PBEsol calculations in VASP, one candidate at a time, are used to find which of 16 crystals of space group P3m1 has a maximum zone-centre phonon frequency without LO shift of 186.0 cm⁻¹ to within 20.0 cm⁻¹. From earlier calculations, the mean nearest-neighbour distance of each candidate is known:

```
candidate,mean nearest-neighbour distance (Å)
CaAlCuSb2,2.70
Mn2TeS,2.45
CaZnHgS3,2.46
TiMoSi,2.54
Be2HgS3,2.15
GaB2Sb3,2.35
NbVCO,2.11
Si3Ge,2.37
MgHg3O4,2.10
Zn2Hg2TeS3,2.44
AlGa3Sb4,2.65
NaSbTe2,2.88
Zn3BeS4,2.24
MgZn2TeS2,2.41
Hg3TeS2,2.59
Al2GaB3N6,1.66
```

In earlier results for crystals of space group P3m1, mean nearest-neighbour distance and maximum zone-centre phonon frequency without LO shift mostly move in opposite directions: a larger mean nearest-neighbour distance goes with a lower maximum zone-centre phonon frequency without LO shift. The next candidate is chosen on that basis. The search starts at Zn3BeS4, which gives a maximum zone-centre phonon frequency without LO shift of 580.6 cm⁻¹. Above target. Next is CaAlCuSb2, with a larger mean nearest-neighbour distance of 2.70 Å: 313.6 cm⁻¹. Too high, so a crystal with a larger mean nearest-neighbour distance is next: NaSbTe2 (mean nearest-neighbour distance 2.88 Å). It gives 179.7 cm⁻¹. This crystal is the one that was looked for, and the search ends.